We want to find, among 10 crystals of space group P-1 that contain oxygen, one with a density of 6.052 g/cm³ (within 0.090 g/cm³). Each candidate is calculated in turn using PBEsol in VASP.

Here is the mean atomic mass of every candidate, which is already available.

```
candidate    mean atomic mass (u)
Zn2AsO5                     35.71
Zn2CuAs2O8                  36.32
NaAs3H2O9                   26.25
NaMn3CrO8                   28.29
NaSb3H2O9                   35.62
K4PbO4                      47.51
Zr7N4O8                     43.29
NaP3H2O9                    17.46
Sr4HfNb3O12                 49.98
Ag2PbP2O7                   49.74
```

Earlier results for crystals of space group P-1 that contain oxygen suggest that a higher mean atomic mass usually goes with a higher density, and we use that to guide the choice.

The first candidate is Zn2CuAs2O8, with a density of 4.979 g/cm³. That falls short, so the next candidate is K4PbO4, with a higher mean atomic mass of 47.51 u. Its result is 3.807 g/cm³. Against the trend, K4PbO4 ends up further from the target. That means the mean atomic mass does not account for everything. Since the result is too low, I moved to a crystal with a higher mean atomic mass, namely Sr4HfNb3O12 (49.98 u), which gives 6.377 g/cm³. Fitting a straight line to the last two results suggests a mean atomic mass of about 49.67 u. Among the remaining candidates, Ag2PbP2O7 (49.74 u) is nearest, and it gives 6.026 g/cm³. So this is the one, and the search ends after four runs.